# Identifying a crystal with a target shear modulus among crystals that contain magnesium

We sought, among 16 crystals that contain magnesium, a crystal with a shear modulus of 50.4 GPa to within 3.0 GPa. Candidates were calculated one after another with PBE using SIESTA.

For each candidate, the volume per atom is already available from earlier calculations and is given in the table below.

| candidate | volume per atom (Å³) |
|---|---|
| MgRh2O4 (spinel) | 11.589 |
| Mg3GaN (Pm-3m) | 16.238 |
| MgZnO2 (Pmm2) | 12.398 |
| Li2MgBi (P4/mmm) | 21.478 |
| MgHf2ZnO6 (R3) | 11.817 |
| LuMgHg2 (Heusler) | 21.127 |
| MgAl (R-3m) | 19.631 |
| Mg3TeSeS (Imm2) | 28.355 |
| MgGeN2 (P3m1) | 12.615 |
| SrMg2Bi2 (P-3m1) | 32.961 |
| MgO (Pm-3n) | 15.226 |
| MgCd2HgTe4 (Cm) | 35.480 |
| MgZnO2 (R3m) | 12.400 |
| MgS2 (C2/m) | 21.277 |
| LaMg (CsCl type) | 31.177 |
| Mg3Cu2O5 (I4/mmm) | 9.722 |

The choice of candidates was guided by earlier results for crystals that contain magnesium, in which a larger volume per atom mostly goes with a lower shear modulus. We began with Mg3Cu2O5, for which the shear modulus is 89.2 GPa. To lower the result, we selected a crystal with a larger volume per atom: Li2MgBi, at 21.478 Å³. Its calculation yields 25.5 GPa. A straight line through the two most recent results meets the target at a volume per atom near 16.883 Å³. The nearest remaining candidate, Mg3GaN with 16.238 Å³, gives 51.8 GPa. With the tolerance met, this crystal is identified as the one sought.